I wanted to know at which biaxial strain in the (0001) plane the minimum optical phonon frequency of AlB2 (P6/mmm) reaches 144.9 cm⁻¹, within 5.0 cm⁻¹. I answered this with calculations using MACE-MPA-0 in MACE. My runs can be set up at -4.5, -3, -1.5 and 0 % and nowhere else.

The first run, at 0 %, gives 245.0 cm⁻¹.
My first run used a setting at one end of the range, and its value came out too high. That leaves only the settings on one side, so I ran -1.5 % next. It gives 234.5 cm⁻¹.
That was the right direction, but not far enough. The next run, at -4.5 %, gives 143.6 cm⁻¹.
That result lies close enough to the target of 144.9 cm⁻¹, and the search stops after three runs.